# Finding the biaxial strain in the (0001) plane that gives Hf5CN4 (R-3m) a chosen volume per atom

The volume per atom of Hf5CN4 (R-3m) is to be brought to 11.478 Å³, within 0.020 Å³, by varying the biaxial strain in the (0001) plane. Each run is a PET-MAD-S 1.6 calculation in UPET 0.3.1. Runs are possible only at the following settings: -2.4, -1.6, -0.8 and 0 %.

At 0 % the first run gives 11.816 Å³.

The result so far is too high. As stretching a crystal usually gives it more volume, the search moves to −1.6 %, which yields 11.598 Å³.

A linear estimate from the last two runs gives about −2.48 %. The next run uses the nearest setting, −2.4 %, and gives 11.488 Å³.

The target 11.478 Å³ is met within the tolerance, and the search ends.

All runs described above, in the order they were made:

| strain (%) | volume per atom (Å³) |
|---|---|
| 0 | 11.816 |
| −1.6 | 11.598 |
| −2.4 | 11.488 |